# Screening crystals of two elements by maximum lasting d-shell moment

The question is which of 14 crystals of two elements reaches a maximum lasting d-shell moment of 2.09 μB, within 0.08 μB. I compute the candidates one by one with PBEsol+DMFT in w2dynamics 1.1.5 on the bands of Quantum ESPRESSO 7.5. The geometries used here had been relaxed with r2SCAN in advance. The DMFT results are for the paramagnetic state at 600 K. For each candidate, the maximum instantaneous d-shell moment is available from earlier calculations:

| candidate | structure | max. instantaneous moment of a d shell (μB) |
|---|---|---|
| RuGe | CsCl type | 1.44 |
| Ta3Ru | P4/mmm | 1.51 |
| Co5W | Amm2 | 1.60 |
| Al8Co | I4/mmm | 1.39 |
| NbAl | Cmmm | 1.72 |
| FeGe | P2_13 | 1.89 |
| VGa | P4/mmm | 1.85 |
| NiIr | R-3m | 1.04 |
| Ni2B | I4/mcm | 1.04 |
| MnIn2 | P4/mmm | 3.36 |
| Nb2V | I4/mmm | 1.92 |
| NiPt4 | I4/m | 1.05 |
| Nb2C | Pnnm | 1.69 |
| Pd3Sn7 | Im-3m | 0.72 |

My choice was guided by earlier results for crystals of two elements. In these, a larger maximum instantaneous d-shell moment mostly comes with a larger maximum lasting d-shell moment. For NiIr, the first candidate, I get 0.17 μB. That is too low, so I take a crystal with a larger maximum instantaneous d-shell moment next: Nb2V, with 1.92 μB. It gives 0.45 μB. The last result falls short, so I turn to MnIn2, whose maximum instantaneous d-shell moment of 3.36 μB is larger. This gives 3.11 μB. I am ending the search without a match. From the results so far and the rule that guided the search, the crystal I want should have a maximum instantaneous d-shell moment between 1.92 μB and 3.36 μB, but none of the untried candidates falls in that range. The closest result was that of MnIn2, at 3.11 μB.